## Matching a wanted band gap within crystals that contain zinc

There are 16 candidates, all crystals that contain zinc. The goal is a band gap of 2.09 eV, with a tolerance of 0.09 eV. Calculations use PBEsol+U in VASP, one crystal at a time. These calculations start from structures relaxed with PBEsol. The mean atomic mass of all candidates is already at hand:

| candidate | mean atomic mass (u) |
|---|---|
| ZnCoTe2 (P-4m2) | 94.9 |
| Zn2Cd2Te3S (Cm) | 96.3 |
| ZnS (zinc blende) | 48.7 |
| MgZnCd2Se4 (I-4) | 78.8 |
| ZnIn2Se4 (I-4) | 87.3 |
| Zn2Sn2AsP3 (C2) | 67.0 |
| ZnF2 (rutile) | 34.5 |
| MgZn3O4 (P3m1) | 35.6 |
| Zn3SeS2 (Imm2) | 56.5 |
| Zn5Te4Se (I-4) | 91.6 |
| ZnCd3SeS3 (R3m) | 72.2 |
| Zn2Hg2TeSe3 (Pm) | 112.1 |
| Zn2Be2Te3S (Cm) | 70.5 |
| Mg3Zn2CdSe3S3 (P31m) | 54.1 |
| Zn3CoO4 (Pm) | 39.9 |
| MgZnO2 (R-3m) | 30.4 |

Earlier results for crystals that contain zinc show a trend. Those with a higher mean atomic mass mostly have a smaller band gap. This guides the choice.

The search starts with Zn2Hg2TeSe3. The result is 0.00 eV. This undershoots. The search turns to Zn3SeS2, whose mean atomic mass is lower at 56.5 u. The result is 2.13 eV. This is the crystal that was looked for. The search took two runs.